### Search among crystals that contain gallium for a chosen band gap

The aim is to find, among 12 crystals that contain gallium, a crystal whose band gap is 3.483 eV to within 0.060 eV. The band gap was computed with r2SCAN+D3(BJ)-ATM in the unnamed plane-wave code, one candidate at a time.

The table below gives the volume per atom for each candidate, as obtained in earlier calculations.

```
candidate              volume per atom (Å³)
Al3GaSb2AsP (Pm)                      24.93
GaInSb2 (Pmn2_1)                      31.47
AlGaIn4As6 (Cm)                       26.14
AlGa3P2N2 (P3m1)                      15.40
Ga4SbAs2P (Amm2)                      23.33
Ga3InN4 (Pm)                          12.28
Ga5In3Te2Se2S4 (P3m1)                 26.33
Ga4Te2SeS (Cm)                        27.01
Ga4In4BiSb3As4 (R3m)                  28.73
GaInSbP (R3m)                         27.02
Zn3Ga3SbAs2S3 (Cm)                    22.01
Sc2AlGaO6 (Cm)                        10.89
```

Among crystals that contain gallium, a larger volume per atom mostly goes with a smaller band gap, according to earlier results. This guides which candidate to try next.

The first candidate is AlGaIn4As6, whose band gap comes out as 0.573 eV. Since the result is too low, we moved to a smaller volume per atom and calculated Sc2AlGaO6 (10.89 Å³), obtaining 3.456 eV. This crystal therefore meets the requirement, and no further candidates need to be calculated.